Finding the biaxial strain in the (111) plane that gives ScAl3 (Cu3Au type) the volume per atom we want

Our task is to find the biaxial strain in the (111) plane at which ScAl3 (Cu3Au type) has a volume per atom of 17.51 Å³, within 0.03 Å³. We shall do this by running PBE calculations in CP2K. Runs are possible at 0, +0.8, +1.6 and +2.4 %, and at no other settings in between or beyond these.

Our first calculation is at 0 %. The result is 17.30 Å³. With the value currently too low, we can use the fact that stretching a crystal usually gives it more volume. This points us to +0.8 %, which gives 17.51 Å³. This is within the tolerance, so the search ends here.